### Searching crystals that contain aluminium for a target longitudinal speed of sound

Our goal is a longitudinal speed of sound of 4.7 km/s, within 0.1 km/s, among 12 crystals that contain aluminium. We run PET-OMAD-S in UPET on one candidate at a time.

The table below lists the mean atomic mass of each candidate, which is already known.

```
candidate     structure  mean atomic mass (u)
ScAlIn2N4          R-3m                 44.70
Al3Ga2In2Sb7      I-4m2                 93.03
Al4SbAs2N          Pmm2                 49.19
Ti3Ta2Al11         P4mm                 50.14
Al3In3As5P         P3m1                 69.25
AlGaSbAs           P3m1                 73.35
Sc4AlGa3N8           Pm                 33.00
LiAl              Fd-3m                 16.96
AlGa2N3           I-4m2                 34.74
TiAl4Cu          P4/nmm                 36.56
GaAlP2             P3m1                 39.66
Al3Ga2B3N8           Pm                 22.80
```

Among crystals that contain aluminium, a higher mean atomic mass mostly goes with a lower longitudinal speed of sound, according to earlier results. That helps us decide which candidate to try. For Al3Ga2In2Sb7, the first crystal we try, the result is 3.9 km/s. We are below the target. The next crystal, AlGaSbAs, has a lower mean atomic mass (73.35 u) and gives 4.4 km/s. Fitting a straight line to the last two results gives a mean atomic mass of about 61.54 u. The best match left is Al3In3As5P (69.25 u), which comes out at 4.7 km/s. That matches the target within the tolerance, and the search ends with this crystal.